# Which of the films with (111) faces that contain fluorine has the wanted electron affinity

The target was an electron affinity of 1.3 eV, within 0.1 eV. The candidates were 9 films with (111) faces that contain fluorine. I calculated one at a time, with HSE06@PBE in GPAW 26.7.0. Before these runs, the structures were relaxed with a different method, PBE. These are the band gaps from earlier calculations, one per candidate.

```
candidate,crystal structure,film,band gap (eV)
Cd3Cl2F4(111),–,"10 Å, Cl at the surface",4.135
Cd3H2F4(111),–,"10 Å, H at the surface",3.279
BaF2(111),fluorite,18.0 Å,8.082
Cd3Br2F4(111),–,"10 Å, Br at the surface",3.115
CaF2(111),fluorite,6.4 Å,8.551
PbF2(111),fluorite,6.9 Å,5.814
CdF2(111),fluorite,6.3 Å,5.184
Ca2HF3(111),–,"13 Å, H at the surface",5.675
SrF2(111),fluorite,6.8 Å,8.251
```

The choice follows a trend seen for films with (111) faces that contain fluorine: where the band gap is larger, the electron affinity is mostly smaller. The first run was for CdF2(111). It gave an electron affinity of 4.8 eV. That is too high, so I picked a crystal with a larger band gap: CaF2(111), at 8.551 eV. It gave 1.3 eV. That matches 1.3 eV within the tolerance. This is the one. It took two runs.